# Selecting from crystals of three elements by minimum direct gap

Among 13 crystals of three elements, we look for a minimum direct gap of 4.380 eV, allowing a tolerance of 0.200 eV. The minimum direct gap is computed with PBEsol in Quantum ESPRESSO, one candidate at a time. The table below lists the formation energy of the candidates, as obtained in earlier calculations.

| candidate | formation energy (eV/atom) |
|---|---|
| ZrSiO4 (P2_1/c) | -3.008 |
| LiAgH2 (R-3m) | -0.074 |
| MgHfN2 (I4_1/amd) | -1.617 |
| Zn3Se2S (P3m1) | -0.707 |
| CsReO4 (I4_1/amd) | -1.928 |
| GaAl3N4 (P-43m) | -1.278 |
| AlIn4P5 (I-4m2) | -0.273 |
| ZrHfO4 (Pnc2) | -3.562 |
| YNbO4 (I-4m2) | -3.156 |
| CsHF2 (I4/mcm) | -2.332 |
| Cd3Pb5O8 (Imm2) | -0.970 |
| Cd8SeS7 (P3m1) | -0.617 |
| GaIn3N4 (C2/m) | 0.090 |

Earlier results for crystals of three elements show that those with a higher formation energy mostly have a smaller minimum direct gap. This tendency guides the choice among the candidates.

The search begins with Cd8SeS7. Its minimum direct gap is 0.656 eV. The value falls short of the target, so we turn to a lower formation energy and calculate YNbO4 (-3.156 eV/atom), which yields 2.408 eV. With the result below the target, we continue with ZrHfO4, whose formation energy is lower at -3.562 eV/atom. It gives 4.484 eV. With this result, the crystal sought has been found, after three runs in total.